Notes on thickness of a film with (11-20) faces and the target electron affinity of AlH3 (R-3c)

Target: an electron affinity of 4.8 eV for AlH3 (R-3c), within 0.1 eV. To get there, the thickness of a film with (11-20) faces is changed and each run is calculated in VASP 6.6.1 with PBE. The available settings are 4.5, 6.7, 9 and 11.2 Å, and no others can be run.

Starting at 6.7 Å, the calculation gives 4.2 eV. Since the value is too low and the trend is unknown, a test run follows at 9 Å: 4.6 eV. Moving further in the same direction, to 11.2 Å, gives 4.9 eV. That is within the tolerance of the target, so the search stops here.